### Locating a target lattice parameter b for Cd2TeSe (R3m) by varying the share of Te replaced by S

To find the share of Te replaced by S that brings the lattice parameter b of Cd2TeSe (R3m) to 4.4275 Å within 0.0100 Å, a series of Stillinger-Weber calculations was run in LAMMPS. Calculations are, however, available only at 0, 33.3, 66.7 and 100 %, so the answer must be drawn from these settings alone.

Starting at 33.3 %, one obtains 4.3546 Å. To learn how the value responds, a second calculation is carried out at 0 %, the first having come out too low. It yields 4.4230 Å. This falls within the tolerance, and the search concludes after two runs.